# Selection of crystals of space group P3 by formation energy

Which of 9 crystals of space group P3 has a formation energy of -1.4285 eV/atom, within 0.0800 eV/atom? The formation energy is calculated for one candidate at a time with PBEsol in VASP. Earlier calculations give the following mean nearest-neighbour distances for the candidates.

```json
[
  {"candidate": "Ta3V3C2N", "mean nearest-neighbour distance (Å)": 2.05},
  {"candidate": "Sc2AlGa3PN5", "mean nearest-neighbour distance (Å)": 1.99},
  {"candidate": "ZrSi3O8", "mean nearest-neighbour distance (Å)": 1.65},
  {"candidate": "TiSi3O8", "mean nearest-neighbour distance (Å)": 1.63},
  {"candidate": "GeSn3O8", "mean nearest-neighbour distance (Å)": 1.85},
  {"candidate": "HfSi3O8", "mean nearest-neighbour distance (Å)": 1.64},
  {"candidate": "Na3S2O", "mean nearest-neighbour distance (Å)": 2.08},
  {"candidate": "KNaTeO3", "mean nearest-neighbour distance (Å)": 2.11},
  {"candidate": "Si3SnO8", "mean nearest-neighbour distance (Å)": 1.64}
]
```

Earlier results for crystals of space group P3 show that those with a larger mean nearest-neighbour distance mostly have a higher formation energy, which guides the choice of candidates.

For HfSi3O8, the first candidate, the formation energy comes out as -2.9785 eV/atom. Too low, so the search turns to a larger mean nearest-neighbour distance, choosing Sc2AlGa3PN5 (1.99 Å), which gives -1.0422 eV/atom. The value is too high. GeSn3O8 is calculated next, because its mean nearest-neighbour distance of 1.85 Å is smaller. The result is -1.4037 eV/atom. This crystal meets the criterion, and the search concludes after three runs.